We wanted to find the pressure at which the volume per atom of TiSn3Se2S6 (C2) came to 23.76 Å³, within 0.04 Å³, and answered this with r2SCAN calculations in VASP. Runs could be carried out only at 0, 0.5, 1 and 1.5 GPa, so the search was restricted to these settings.

Starting at 0.5 GPa, we found 23.50 Å³. At this stage the value was too low. It is known that pressure lowers the volume per atom. The search therefore continued with 0 GPa, and the result was 23.77 Å³. The value was within the tolerance of the target, which ended the search. Interpolated between the runs, the value of 23.76 Å³ itself corresponded to about 0.019 GPa.